**Selecting a crystal by minimum direct gap among crystals of space group Ibam**

This search looks among 8 crystals of space group Ibam for a minimum direct gap of 2.56 eV, within 0.10 eV, calculating one candidate at a time with HSE06@PBE in GPAW 26.7.0. Relaxation of the structures had been done with PBEsol in advance. The mean atomic mass of each candidate is already known and is listed below.

\begin{tabular}{lr}
\hline
candidate & mean atomic mass (u) \\
\hline
Li3AuS2 & 46.99 \\
La2NCl3 & 66.36 \\
Ba2ZnSb2 & 116.71 \\
Na3AgS2 & 40.16 \\
Ba2ZnAs2 & 97.98 \\
Cs2SiP2 & 71.17 \\
K2GeAs2 & 60.13 \\
ZnSiO3 & 28.29 \\
\hline
\end{tabular}

Earlier results for crystals of space group Ibam show that those with a higher mean atomic mass mostly have a smaller minimum direct gap, and this guides the choice.

For the first candidate, K2GeAs2, the result is 1.61 eV. Since the result is too low, Na3AgS2 is chosen for its lower mean atomic mass (40.16 u). It gives 3.66 eV. From a linear estimate through the last two results, the target lies near a mean atomic mass of 50.88 u. The closest remaining candidate is Li3AuS2, at 46.99 u, giving 2.60 eV. With the target of 2.56 eV met within the tolerance, this crystal is the one that was looked for.